**Searching crystals that contain oxygen for a wanted effective hole mass**

Among 8 crystals that contain oxygen, which one reaches an effective hole mass of 2.98 mₑ, within 0.09 mₑ? We calculate the effective hole mass with r2SCAN+D3(BJ) in GPAW, candidate by candidate. The geometries come from an earlier relaxation with PBEsol. Earlier calculations give the minimum direct gap of each candidate. The table lists these values.

| candidate | minimum direct gap (eV) |
|---|---|
| Na2GeO3 (Cmc2_1) | 3.979 |
| MgZnO2 (P-6m2) | 2.556 |
| MgZnCd2O4 (P3m1) | 0.484 |
| AlIn3O6 (Cm) | 1.893 |
| LiAlO2 (R-3m) | 7.522 |
| AlGa3O6 (Cm) | 3.478 |
| ZnGeO3 (R3c) | 2.225 |
| BaO2 (I4/mmm) | 2.621 |

Earlier results on crystals that contain oxygen help here. Where the minimum direct gap is larger, the effective hole mass is mostly larger. The next candidate is chosen on this basis.

Starting with MgZnCd2O4, we obtain 0.59 mₑ. We are below the target. We pick a crystal with a larger minimum direct gap. That is Na2GeO3, with 3.979 eV, and it gives 3.40 mₑ. Linear estimate from the last two results: minimum direct gap about 3.457 eV. Closest remaining candidate AlGa3O6 (3.478 eV) gives 3.39 mₑ. Above the target, so we move to a smaller minimum direct gap. BaO2 (2.621 eV) yields 3.03 mₑ. This is the crystal we were looking for. Its result matches the target, 2.98 mₑ.